Tuning the volume per atom of DyTaO4 (P2/c) through the biaxial strain in the (010) plane

At which biaxial strain in the (010) plane does the volume per atom of DyTaO4 (P2/c) come to 12.69 Å³, within 0.02 Å³? This is answered with calculations using PET-OMat-S in UPET. The choice is limited to -1, 0, +1 and +2 %, because runs were possible only at these settings.

At 0 %, the first calculation gives 12.57 Å³.
Up to this point the value was too low. It is known that stretching a crystal usually gives it more volume, so the search moved to +2 % and obtained 12.81 Å³.
A linear estimate based on the last two runs points to about +1.0 %. We therefore run at +1 %, the closest available setting, and obtain 12.70 Å³.
The difference from the target is within the tolerance, and the search was complete after three runs.

For reference, the runs above are listed in the table below in the order they were performed.

\begin{tabular}{lr}
\hline
strain (\%) & volume per atom (Å³) \\
\hline
0 & 12.57 \\
2 & 12.81 \\
1 & 12.70 \\
\hline
\end{tabular}